Finding the biaxial strain in the (0001) plane that gives Zn2SeS (P3m1) a chosen maximum zone-centre phonon frequency without LO shift

The aim here is a maximum zone-centre phonon frequency without LO shift of 289.2 cm⁻¹ for Zn2SeS (P3m1), to within 0.8 cm⁻¹, by adjusting the biaxial strain in the (0001) plane. Each trial is a calculation with PBE in VASP 6.6.1. It helps to keep in mind that the calculations cover just -4.5, -3, -1.5 and 0 %, and nothing beyond these settings.

The first run, at 0 %, gives 284.8 cm⁻¹.

The first run already used a setting at one end of the available range, and its result came out too low. That leaves only settings on one side to try, so the next run uses −3 %. It gives 294.7 cm⁻¹.

If the result changed in a straight line, the target would lie at about −1.3 %. The run at −1.5 %, the nearest available setting, gives 289.7 cm⁻¹.

This result is within the tolerance, which brings the search to an end.